We search 14 crystals that contain titanium for a volume per atom of 11.3 Å³, within 0.3 Å³, calculating one candidate at a time with optB88-vdW in SIESTA. The known mean atomic mass of the candidates is as follows.

| candidate | mean atomic mass (u) |
|---|---|
| HfTi3Si8 (Amm2) | 45.56 |
| TiTaMo2 (P2/m) | 105.18 |
| TiSi3O8 (P2/m) | 21.68 |
| Ba2TiSnO6 (P4mm) | 53.72 |
| HfTi3O8 (C2/m) | 37.51 |
| HfTiO4 (I-4m2) | 48.39 |
| ZrTi2C3 (I4/mmm) | 37.17 |
| TiGe2 (Fddd) | 64.38 |
| Sr2TiNbO6 (P4/mmm) | 41.20 |
| ZrTiSe6 (Pm) | 76.61 |
| TiSnPb2O6 (P4/mmm) | 67.70 |
| TiMoSi4 (F222) | 42.69 |
| TiN (rock salt) | 30.94 |
| BaSrTi2O6 (Fm-3m) | 41.67 |

Earlier results for crystals that contain titanium show that those with a higher mean atomic mass mostly have a larger volume per atom. This trend guides the choice of candidates.

The search begins with HfTi3Si8. Its volume per atom is 15.3 Å³.

This is too high, so a crystal with a lower mean atomic mass is next: TiSi3O8, with a mean atomic mass of 21.68 u. It gives 8.7 Å³.

A straight line through the last two results puts the target at a mean atomic mass of about 31.09 u. Of the remaining candidates, TiN comes nearest (30.94 u) and gives 9.6 Å³.

The value is too low, so we turn to BaSrTi2O6, whose mean atomic mass is higher at 41.67 u. Its result is 12.6 Å³.

From a straight line through the two latest results, the target corresponds to a mean atomic mass of roughly 37.02 u. Among the remaining crystals, ZrTi2C3 (37.17 u) is closest. Its result is 11.3 Å³.

With a result inside the tolerance, this is the crystal sought, found after five runs.